# Screening crystals that contain indium for a target elastic constant C12

The question is which of 11 crystals that contain indium has an elastic constant C12 of 132 GPa, within 2 GPa. I calculate the elastic constant C12 with LDA in CP2K, one candidate at a time. From earlier calculations, the candidates have the following values of mean nearest-neighbour distance.

| candidate | structure | mean nearest-neighbour distance (Å) |
|---|---|---|
| CuInS2 | I-42d | 2.3135 |
| Ga3InTe4 | P3m1 | 2.5954 |
| Al2InSbP2 | I-4m2 | 2.4520 |
| AlIn3N4 | P-43m | 1.9936 |
| GaIn3Sb4 | P-43m | 2.7077 |
| In2SbP | P-4m2 | 2.6231 |
| InP | zinc blende | 2.5289 |
| AlIn2Sb2P | I-4m2 | 2.6048 |
| In3SbAs2 | I-4m2 | 2.6599 |
| AlGaIn2Sb4 | R3m | 2.6750 |
| In3AsP2 | P3m1 | 2.5426 |

Earlier results for crystals that contain indium show that those with a larger mean nearest-neighbour distance mostly have a lower elastic constant C12, and I use that to guide the choice.

First comes In3SbAs2. Its elastic constant C12 is 27 GPa. Too low, so I move to a smaller mean nearest-neighbour distance. AlIn3N4 has 1.9936 Å and comes out at 132 GPa. This meets the target 132 GPa within the tolerance, and the search ends with this crystal.